Which of 14 crystals of space group R3 has a lattice parameter a of 6.645 Å, within 0.060 Å? To answer this, the lattice parameter a is computed with HSE06, using the unnamed code, for one candidate at a time. The following table gives the known mean atomic mass of every candidate.

| candidate | mean atomic mass (u) |
|---|---|
| GdGa3O6 | 46.24 |
| TiZn2SnO6 | 39.33 |
| TiZn2PbO6 | 48.18 |
| YIn3O6 | 52.94 |
| Mg2TiGeSe6 | 64.29 |
| ZrTiZn2O6 | 36.58 |
| NaLiTa2O6 | 48.78 |
| Ru4Si3Ge | 70.15 |
| Mg2HfTiO6 | 37.10 |
| LiNb2AgO6 | 39.66 |
| Gd3GaO6 | 63.75 |
| HfTiZn2O6 | 45.31 |
| Mg2GeSnSe6 | 71.38 |
| TiZn2GeO6 | 34.73 |

Earlier results for crystals of space group R3 indicate that the mean atomic mass and the lattice parameter a mostly rise together. Candidates with a higher mean atomic mass are therefore expected to have a larger lattice parameter a. For the first candidate, TiZn2PbO6, the calculated lattice parameter a is 5.251 Å. This is too low, so the next candidate should have a higher mean atomic mass: Mg2GeSnSe6, with 71.38 u. It gives 6.680 Å. This is close enough to the target of 6.645 Å, and the search among the crystals ends here.